# Finding the share of Zn replaced by Cd that gives Zn4SeS3 (Amm2) the wanted lattice parameter b

At what share of Zn replaced by Cd does Zn4SeS3 (Amm2) reach a lattice parameter b of 8.0165 Å, within 0.0300 Å? To find out, I run calculations with MACE-MPA-0 in MACE. The calculations can be set up at 0, 25, 50, 75 and 100 %, and at no other settings.

The run at 100 % comes out at 8.5120 Å. The starting point was the extreme setting, and the value it produced was too high. Because no setting lies further out, the remaining candidates are all on one side. Running 75 % gives 8.3032 Å. From the last two runs, a linear estimate gives 41 %. The closest setting available is 50 %, and it gives 8.1353 Å. Linearly, the last two runs point to about 32 %. The run at 25 %, as close as the settings allow, gives 8.0074 Å. With this result inside the tolerance, the search is complete after four runs.